This entry looks for a formation energy of -2.016 eV/atom, to within 0.100 eV/atom, among 11 crystals that contain strontium, calculating one candidate at a time with PBEsol in the unnamed plane-wave code.

Known volumes per atom of the candidates, taken from earlier calculations:

| candidate | volume per atom (Å³) |
|---|---|
| BaSr2Fe3O9 (P-3m1) | 11.145 |
| BaSrZr2O6 (Pmm2) | 14.377 |
| BaSrCu2Ge6 (Amm2) | 19.998 |
| BaSrHfPbO6 (P4_2/mmc) | 14.684 |
| Sr2MgReS6 (I4/m) | 20.951 |
| SrCa3O4 (Pm-3m) | 14.449 |
| Sr2In2O5 (Ima2) | 15.423 |
| SrPdAs (P6_3/mmc) | 23.079 |
| SrRh2 (cubic Laves) | 18.448 |
| SrTiO3 (R-3) | 12.998 |
| SrZnCdAs2 (P3m1) | 23.500 |

Among crystals that contain strontium, a larger volume per atom has mostly gone with a higher formation energy in earlier results, so the choice is made with that in mind.

For SrRh2, the first candidate, the calculated formation energy is -0.206 eV/atom.

Above target, so the next pick is BaSr2Fe3O9, whose volume per atom, 11.145 Å³, is smaller. Result: -2.073 eV/atom.

Found it. This crystal meets the tolerance after two runs.